**Cr3P (I-42m): finding the biaxial strain in the (110) plane that gives the wanted mean nearest-neighbour distance**

For Cr3P (I-42m), which biaxial strain in the (110) plane gives a mean nearest-neighbour distance of 2.261 Å? A result within 0.001 Å counts. We find out with PET-OMat-S in UPET 0.3.1. Pick from -3, -2, -1 and 0 %. Those are the only settings we can run.

First run: at 0 %, we get 2.292 Å.

The last value was too high. Since stretching a crystal usually moves its atoms apart, the right move is toward -1 %. The result there is 2.283 Å.

Using a straight line through the last two runs, we expect the target near -3.4 %. The closest setting is -3 %, and it gives 2.262 Å.

Good, that is within the tolerance. No more runs are needed.